The question is at which thickness of a film with (110) faces the ionisation energy of CuInS2 (I-42d) reaches 5.417 eV, within 0.010 eV. I answered it with PBEsol calculations in VASP 6.6.1. We can only run the calculations at 3.9, 5.8, 7.8 and 9.7 Å.

I started at 9.7 Å, which gives 5.137 eV. With the first run at the limit of the range giving a value that was too low, every remaining setting lies on one side of it. Next in line was 5.8 Å, which gave 5.210 eV. Still short of the target in the right direction. A run at 3.9 Å, further on, gives 5.416 eV. That is close enough to 5.417 eV, so no further runs are needed.

Below is each run mentioned so far, in the sequence in which it was carried out.

| thickness (Å) | ionisation energy (eV) |
|---|---|
| 9.7 | 5.137 |
| 5.8 | 5.210 |
| 3.9 | 5.416 |